For Al4Co2PtRu (Cmmm), the question is which biaxial strain in the (001) plane gives a volume per atom of 12.363 Å³, with a tolerance of 0.008 Å³. The runs use PBEsol in GPAW 26.7.0. Calculations are available only at -1.5, -1, -0.5 and 0 %.

The calculation at 0 %, the first in the series, gives 12.534 Å³.

The value found up to this point is too high. Stretching a crystal usually gives it more volume, so the search moves to −1 %, where the result is 12.420 Å³.

A linear estimate from the two latest runs gives about −1.50 %. Running at −1.5 %, the closest available setting, yields 12.364 Å³.

Since the value is now within the tolerance, no further runs are needed. The search took three runs in all.